# Solving for pressure at a prescribed lattice parameter b of AlIn2Cu3O6 (C2/m)

Target: a lattice parameter b of 3.12 Å within 0.01 Å for AlIn2Cu3O6 (C2/m). Variable: pressure. Calculations: PBE, VASP. Given: calculations can be carried out at 0, 3, 6 and 12 GPa and at no intermediate or further setting.

The first run is at 0 GPa and gives 3.18 Å. Result so far: too high. Known relation: pressure usually shortens the lattice parameters. Next setting accordingly: 6 GPa. Value: 3.12 Å. This is close enough to the target, and the search ends here after two runs.